**Tuning the in-plane stress of Co2Cu3 (R-3m) through the biaxial strain in the (0001) plane**

The biaxial strain in the (0001) plane is varied until the in-plane stress of Co2Cu3 (R-3m) lies within 0.900 GPa of 7.370 GPa. The in-plane stress is obtained with EAM in LAMMPS. Only the settings -3, -1.5, +1.5 and +3 % are available for calculation.

The search starts at -1.5 %, which gives -5.087 GPa.

The last result was too low. The relevant physical fact is that more stretching needs more tensile stress. Accordingly, +1.5 % was chosen next. This run gave 3.880 GPa.

Drawing a straight line through the last two runs gives about +2.7 %. At +3 %, the nearest available setting, the result is 6.778 GPa.

This is within the tolerance. The search is complete.